Which of 12 crystals that contain germanium has a minimum optical phonon frequency of 73 cm⁻¹, within 7 cm⁻¹? We answer this one candidate at a time. Each calculation uses PBEsol in Quantum ESPRESSO.

The bulk moduli below are taken from earlier calculations, one per candidate.

```
candidate              bulk modulus (GPa)
Sr6GeO8 (Fm-3m)                      96.4
GeO2 (I4_1/amd)                     181.9
HfGeN2O (I4mm)                      149.2
CoSiGe (half-Heusler)               157.0
TiNiGe (half-Heusler)               161.1
SiGe3O8 (Immm)                      243.1
SiGe2SnO8 (P2/m)                    231.1
ZrGeO4 (I-4m2)                      180.4
CaCo2Ge2 (I4/mmm)                   110.4
Si2GeSn (Pmm2)                       70.9
Li2AgGe (F-43m)                      60.7
MgGeN2 (P3m1)                       137.6
```

For crystals that contain germanium, bulk moduli and minimum optical phonon frequencies mostly rise together in earlier results. So a higher bulk modulus points to a higher minimum optical phonon frequency. The choice follows this rule.

CaCo2Ge2 is calculated first. Its minimum optical phonon frequency is 148 cm⁻¹. The result lies above the target. So we move to a lower bulk modulus. Si2GeSn, with 70.9 GPa, gives 72 cm⁻¹. This matches the target of 73 cm⁻¹. The crystal sought is found after two runs.